# Finding the shear strain between [001] and [010] that gives GaAl3As4 (Cm) a chosen minimum direct gap

In this part I wanted to find out at which shear strain between [001] and [010] the minimum direct gap of GaAl3As4 (Cm) reaches 1.12 eV, within 0.01 eV. To answer this I ran calculations with revPBE+D3(BJ) in GPAW 26.7.0. The crystal structures used here had already been relaxed with r2SCAN. Only 0, +1.5, +3 and +4.5 % could be used as settings in my runs.

My first run, at 0 %, gave 1.18 eV.

Since I had started at one end of the range and the result was too high, I could only move in one direction. I chose +1.5 % next, and it gave 1.13 eV.

The run at +1.5 % gave 1.13 eV, which is close enough to 1.12 eV. In total I needed two runs.